# Finding the biaxial strain in the (0001) plane at which Ru3Mo (P6_3/mmc) reaches a target mean nearest-neighbour distance

At which biaxial strain in the (0001) plane the mean nearest-neighbour distance of Ru3Mo (P6_3/mmc) comes to 2.6946 Å, within 0.0003 Å, is settled here by calculations with PBE in the unnamed code. Within this work, runs are possible at -1.5, 0, +1.5 and +3 % and at no other settings.

The first run, at +1.5 %, gives 2.6907 Å.

The value is too low. Which way to move is not yet known from one run, so +3 % is tried next and gives 2.6826 Å.

With the last step in the wrong direction, 0 % on the other side comes next, giving 2.6936 Å.

Still short of the target after a step in the right direction, the search goes on to -1.5 %. The result is 2.6944 Å.

Since this result is close enough to the target of 2.6946 Å, the search ends.